I want to know at which share of N replaced by C the mean nearest-neighbour distance of TiN (rock salt) comes to 2.134 Å, within 0.002 Å. To find out, I run PBEsol calculations in the unnamed plane-wave code. I can only run the calculation at the following settings: 0, 25, 50, 75 and 100 %.

I start with a run at 25 % and obtain 2.112 Å.

The value is too low. With only one run I cannot tell in which direction to move, so I try 50 % next and obtain 2.121 Å.

Fitting a straight line through the two latest runs, I estimate 86 %. At 75 %, the closest setting available, the value is 2.135 Å.

With this I have reached 2.134 Å within the tolerance, after three runs in all.